Looking for the share of Te replaced by Se that gives Bi2Sb2Te5S (C2/m) the wanted formation energy

This search looks for the share of Te replaced by Se that brings the formation energy of Bi2Sb2Te5S (C2/m) to -0.299 eV/atom (tolerance 0.007 eV/atom). Calculations use PBE+D3(BJ) in GPAW. The available settings are limited to 0, 20, 60, 80 and 100 %, and the answer must be sought among these.

We started at 20 % and got -0.229 eV/atom. Too high so far. To see which direction helps, a second run at 0 %: -0.199 eV/atom.

From a straight line through the two latest results, the target should be near 67 %. At 60 %, the closest option, the result is -0.297 eV/atom. Close enough to -0.299 eV/atom, so we're done.